**Films that contain magnesium: locating a crystal with a prescribed work function**

We searched 12 films that contain magnesium for a crystal whose work function equals 4.30 eV to within 0.03 eV, calculating one candidate at a time with PBEsol in VASP. Earlier calculations had given the mean nearest-neighbour distance of every candidate. These values are collected in the following table.

| candidate | crystal structure | film | mean nearest-neighbour distance (Å) |
|---|---|---|---|
| Mg2Zn(001) | C2/m | 21.3 Å | 2.7499 |
| MgAl(001) | P2/m | 15.1 Å | 2.8750 |
| MgHg2(101) | I4/mmm | 10.5 Å | 2.9277 |
| Mg9In6Sn5(0001) | – | 13 Å, In at the surface | 3.0704 |
| MgZrInRu(110) | P4mm | 6.9 Å | 2.7530 |
| MgBi(11-20) | WC type | 7.3 Å | 3.0466 |
| MgAl2(10-11) | P-3m1 | 5.1 Å | 2.7422 |
| MgGaIn2(110) | I-4m2 | 8.8 Å | 3.0831 |
| Mg2Zn3CuO6(10-10) | – | 10 Å, Cu at the surface | 1.9768 |
| MgRh(110) | CsCl type | 13.1 Å | 2.6475 |
| MgSb2(010) | P2_1/m | 4.0 Å | 2.7846 |
| SrMg2(10-10) | P6_3/mmc | 11.1 Å | 3.2923 |

For films that contain magnesium, previous results indicated that a larger mean nearest-neighbour distance was mostly accompanied by a smaller work function. This trend was used to choose the next candidate.

The initial candidate, MgGaIn2(110), gave a work function of 4.09 eV.

The next candidate, MgHg2(101), was chosen for its smaller mean nearest-neighbour distance of 2.9277 Å, because the previous value was too low. It gave 4.22 eV.

From the last two results, a straight line indicated a mean nearest-neighbour distance of about 2.8321 Å. Of the crystals not yet calculated, MgAl(001) (2.8750 Å) was closest and gave 3.75 eV.

The result for MgAl(001) moved away from the target, against the rule of thumb, so the mean nearest-neighbour distance did not determine the outcome by itself. The search continued. As the last result was too low, the search moved to a smaller mean nearest-neighbour distance and took MgRh(110) (2.6475 Å), giving 4.31 eV.

This crystal was therefore the one sought, and the search ended.